**Screening single layers for a given in-plane Young's modulus**

The task is to pick out, from 8 single layers, a crystal whose in-plane Young's modulus is 70.94 N/m within 2.00 N/m. Candidates are run one after another with PBEsol in CP2K.

The candidates and their mean nearest-neighbour distances, known from earlier runs:

| candidate | mean nearest-neighbour distance (Å) |
|---|---|
| Sb2Se3 | 2.8524 |
| SnSeS | 2.6686 |
| WSe2 | 2.5351 |
| SnS2 | 2.6116 |
| WTe2 | 2.7365 |
| NbS2 | 2.4746 |
| ReSeS | 2.4356 |
| MoSe2 | 2.5339 |

Earlier results for single layers show that those with a larger mean nearest-neighbour distance mostly have a lower in-plane Young's modulus. Used this to choose the next candidate.

For WSe2, taken first, the calculated in-plane Young's modulus is 124.61 N/m.

Result above target. Next candidate Sb2Se3, whose mean nearest-neighbour distance of 2.8524 Å is larger. It gives 70.34 N/m.

This crystal meets the target of 70.94 N/m. Search ended after two runs.